This section asks what thickness of a film with (11-20) faces brings the density of states near the Fermi level of HfMoN2 (P-6m2) to 0.552 states/eV per atom. A tolerance of 0.007 states/eV per atom applies, and the calculations use r2SCAN in VASP. Runs can be carried out at 4.4, 5.9, 7.3 and 8.8 Å, and at no other setting.

The first setting tried is 4.4 Å. It gives 0.679 states/eV per atom. The first run used an extreme setting, and its value was too high. Only settings on one side therefore remain. The next run uses 5.9 Å. It gives 0.566 states/eV per atom. The last step went the right way but not far enough. The next run is at 7.3 Å, further on. It gives 0.548 states/eV per atom. This result is within the tolerance. No further run is needed.